The target is a band gap of 0.42 eV, with a tolerance of 0.10 eV. There are 14 crystals of space group R3m that contain oxygen to choose from. Each band gap comes from an r2SCAN calculation in the unnamed code. The table below lists the formation energy of each candidate. These values come from earlier calculations.

<table>
<tr><th>candidate</th><th>formation energy (eV/atom)</th></tr>
<tr><td>RbKNb2O6</td><td>-2.737</td></tr>
<tr><td>ScInCdO4</td><td>-2.309</td></tr>
<tr><td>CsKNb2O6</td><td>-2.644</td></tr>
<tr><td>ZrHfSn2O6</td><td>-2.679</td></tr>
<tr><td>BaNb3O6</td><td>-2.386</td></tr>
<tr><td>NaMoSO</td><td>-1.240</td></tr>
<tr><td>HgGeSnO</td><td>-0.201</td></tr>
<tr><td>Mg3CdSiSnO8</td><td>-2.420</td></tr>
<tr><td>GaInGeO4</td><td>-1.535</td></tr>
<tr><td>ZnGaTlO4</td><td>-1.478</td></tr>
<tr><td>Zn2AlGaIn2O8</td><td>-2.082</td></tr>
<tr><td>In4CdAs4O</td><td>-0.475</td></tr>
<tr><td>ZnInTlO4</td><td>-1.340</td></tr>
<tr><td>Cu3AgSO</td><td>-0.310</td></tr>
</table>

Candidates are chosen with one trend in mind. In earlier results for crystals of space group R3m that contain oxygen, those with a higher formation energy mostly show a smaller band gap.

The search starts with ZnGaTlO4. The result is 0.87 eV.

This is too high. So a crystal with a higher formation energy is next: NaMoSO, with -1.240 eV/atom. It gives 0.00 eV.

From a straight line through the last two results, the formation energy should be about -1.355 eV/atom. ZnInTlO4, with -1.340 eV/atom, is the nearest one left. It gives 0.37 eV.

This crystal is the one that was searched for.